Among 14 crystals of space group Cm, which has an effective electron mass of 1.5 mₑ, within 0.1 mₑ? We calculate the effective electron mass for one candidate after another with PBE in VASP. Values of band gap for the candidates, known from earlier calculations, are given in the table.

| candidate | band gap (eV) |
|---|---|
| NaZr2HO5 | 2.9 |
| Mg6Te5S | 2.0 |
| AlGa4As4P | 0.7 |
| Si2SnC3 | 0.9 |
| Ga7InAs3P5 | 0.8 |
| ScTa2GaO8 | 3.5 |
| ZnCdSnPb2Se5 | 0.4 |
| Cs4Sb3P3 | 0.5 |
| LiPSe2 | 0.3 |
| Mg2Cd3TeSe4 | 1.0 |
| ScAlGaInS6 | 1.3 |
| La3LuO6 | 3.9 |
| Sc5GaN6 | 1.0 |
| GeSn5O6 | 0.6 |

For crystals of space group Cm, earlier results indicate that the effective electron mass is mostly larger where the band gap is larger. The choice of candidates follows this trend. A first calculation, for GeSn5O6, yields an effective electron mass of 0.3 mₑ. The result falls short of the target. We therefore choose Mg6Te5S, whose band gap is larger (2.0 eV), and obtain 0.2 mₑ. The result for Mg6Te5S moved away from the target, against the rule of thumb. The band gap is therefore not the only factor. The search continues. Being too low, the result points towards a larger band gap, so ScTa2GaO8 is tried next. Its band gap is 3.5 eV, and it yields 3.3 mₑ. A linear estimate based on the last two runs points to a band gap of about 2.6 eV. NaZr2HO5, at 2.9 eV, is the nearest remaining choice and gives 1.4 mₑ. The result meets the target of 1.5 mₑ, so this is the crystal that was looked for.